**Finding the isotropic strain at which Cu (fcc) reaches a target shortest interatomic distance**

We want a shortest interatomic distance of 2.502 Å for Cu (fcc), within 0.004 Å. The setting to change is the isotropic strain. All runs are r2SCAN calculations in the unnamed plane-wave code. The choice is limited to -3, -2.5, -2, -1.5, -1, -0.5 and 0 %. A run at a setting in between is not possible.

Our first calculation is at 0 %. It yields 2.529 Å. So far the result is too high. Because stretching the lattice lengthens the bonds, the next setting is −0.5 %. It gives 2.517 Å.

We draw a straight line through the last two results. It meets the target near −1.13 %. We run at −1 %, the closest setting, and get 2.504 Å. This is close enough to 2.502 Å. The search ends after three runs.